Finding the share of Cd replaced by Ga that gives CdCN2 (R-3m) the wanted lattice parameter c

We're searching for the share of Cd replaced by Ga that gives CdCN2 (R-3m) a lattice parameter c of 14.4490 Å, plus or minus 0.0050 Å, by running r2SCAN+D4 in the unnamed code at several settings. The set of possible runs is limited to 0, 6.25, 12.5 and 25 %.

We start at 6.25 % and get 14.4968 Å. The result is too high. To find out which direction helps, we make a second run at 0 %, which comes out at 14.5372 Å.

A straight line through the last two results hits the target at roughly 13.6 %. The nearest setting to that is 12.5 %, which gives 14.4890 Å. Using a straight line through the two latest runs, we'd expect the target at about 22.9 %. We run the nearest setting, 25 %, and get 14.4465 Å. This is close enough to the target of 14.4490 Å, and we can stop.